### Finding the share of S replaced by Se that gives K2S (antifluorite) a chosen volume per atom

For K2S (antifluorite) we are looking for the share of S replaced by Se that gives a volume per atom of 35.327 Å³, with a tolerance of 0.200 Å³. The calculations use PBEsol in Quantum ESPRESSO. The list of possible settings is short: 0, 25, 50, 75 and 100 %. Nothing outside that list can be run.

First we try 50 %. The result is 34.416 Å³.

That is too low, and from one run we can't tell which way to go. So we try 25 % as well, which gives 33.481 Å³.

A straight line through the two most recent points crosses the target at about 74 %. Running at the nearest setting, 75 %, gives 35.381 Å³.

Close enough, so no further runs are needed.